### Which of the crystals that contain gallium has the wanted longitudinal speed of sound

We look for a longitudinal speed of sound of 6.477 km/s, within 0.100 km/s, among 13 crystals that contain gallium. Each candidate gets its own PBE calculation in the unnamed code.

The volume per atom of every candidate has been calculated before. These values appear in the table.

| candidate | structure | volume per atom (Å³) |
|---|---|---|
| Ga5InAs3P3 | P31m | 23.1 |
| ScGaIn2O6 | R3 | 12.0 |
| LaSc2GaO6 | R3 | 12.3 |
| CaAl2Ga2O7 | P-1 | 13.4 |
| AlGa2AsP2 | P3m1 | 21.8 |
| Al3GaS6 | R3 | 17.8 |
| Ga2O3 | R-3 | 10.6 |
| Ga6As | R-3m | 24.1 |
| Sc2AlGaO6 | R3 | 10.5 |
| Al2GaInO6 | R3 | 10.1 |
| Ga6P5N | P31m | 19.0 |
| GaInHgTe4 | I-4 | 35.9 |
| Ga6SbAs2P3 | C2 | 23.2 |

Earlier work on crystals that contain gallium links volume per atom to longitudinal speed of sound. A larger volume per atom mostly comes with a lower longitudinal speed of sound. The choice of candidates follows this. The search begins with Ga6As. The result is 4.039 km/s. Too low. Next comes ScGaIn2O6, whose volume per atom is smaller at 12.0 Å³. Its result is 6.471 km/s. Its result lies within the tolerance of the target value, 6.477 km/s. This crystal is the one sought.